Selection of a crystal with a given net spin moment per atom from crystals of space group Pmm2 that contain oxygen

The task is to find, among 8 crystals of space group Pmm2 that contain oxygen, one whose net spin moment per atom equals 0.446 μB within 0.004 μB. Each candidate is calculated in turn with GPAW at the PBE level. The density of states near the Fermi level of each candidate is known from earlier calculations and is listed in the following table.

| candidate | DOS within 0.2 eV of the Fermi level (states/eV per atom) |
|---|---|
| RbTiSeO | 0.45 |
| KTiSO | 0.48 |
| CsTiSeO | 0.46 |
| TaFePb2O6 | 0.21 |
| LaCoSO2 | 0.59 |
| KTiTeO | 0.59 |
| TiHClO | 0.33 |
| KTiSeO | 0.46 |

Among crystals of space group Pmm2 that contain oxygen, those with a higher density of states near the Fermi level have mostly been found to have a smaller net spin moment per atom. The choice is guided accordingly. The first crystal calculated is TiHClO, with a net spin moment per atom of 0.362 μB. Since the result is too low, a lower density of states near the Fermi level is required. The candidate TaFePb2O6 (0.21 states/eV per atom) gives 0.447 μB. The target, 0.446 μB, is met by this crystal, which is therefore the one sought.